Goal: find which of 9 films with (100) faces that contain oxygen has an ionisation energy of 8.495 eV, within 0.100 eV. The ionisation energy is calculated for one candidate at a time with PBEsol in GPAW 26.7.0. Mean nearest-neighbour distance of each candidate, from earlier calculations:

| candidate | crystal structure | film | mean nearest-neighbour distance (Å) |
|---|---|---|---|
| ZrO2(100) | P4_2/nmc | 8.9 Å | 2.047 |
| MgGeO3(100) | Pnma | 5.1 Å | 1.867 |
| Nb2SeCO2(100) | P2_1 | 10.9 Å | 2.018 |
| HfSnO4(100) | Cmmm | 13.6 Å | 2.025 |
| CsCuO(100) | Cmcm | 11.8 Å | 2.195 |
| Sr2HfTiO6(100) | I4/m | 11.2 Å | 2.046 |
| SrCaTi2O6(100) | I-42m | 10.8 Å | 1.979 |
| SiGeO4(100) | P-42_1m | 6.5 Å | 1.772 |
| Bi2SO2(100) | I4/mmm | 3.8 Å | 2.246 |

Guide for the choice: in earlier results for films with (100) faces that contain oxygen, mean nearest-neighbour distance and ionisation energy mostly move in opposite directions, a larger mean nearest-neighbour distance with a lower ionisation energy.

The search begins with Nb2SeCO2(100), whose ionisation energy is 6.454 eV. That is below the target, so the next candidate should have a smaller mean nearest-neighbour distance: MgGeO3(100), whose mean nearest-neighbour distance is 1.867 Å. It gives 6.205 eV. Contrary to the rule of thumb, MgGeO3(100) moved away from the target, so the mean nearest-neighbour distance is not all that matters. The search continues. Since the value is too low, SiGeO4(100) is tried next for its smaller mean nearest-neighbour distance of 1.772 Å. It gives 8.547 eV. Found after three runs: this crystal is within the tolerance of the target value.